Progress on adjusting strain along [11-20] under uniaxial stress to bring the transverse strain of SiGe (P-6m2) to a target value

At which strain along [11-20] under uniaxial stress does SiGe (P-6m2) reach a transverse strain of 0.13 %, within 0.03 %? We settle this with PET-OMat-S calculations done in UPET. We can run the calculation at -1.6, -0.8, +0.8 and +1.6 %, but not at settings between these values.

Our first calculation was done at +0.8 %. It gives -0.17 %. Our current value was too low. Physics helps here: a crystal that is stretched in one direction usually shrinks across it. That fixes the side of the next setting, -0.8 %, and the run there gave 0.14 %. That result falls inside the tolerance, and the search ends after two runs. For exactly 0.13 %, interpolation between the runs gives a setting of about -0.748 %.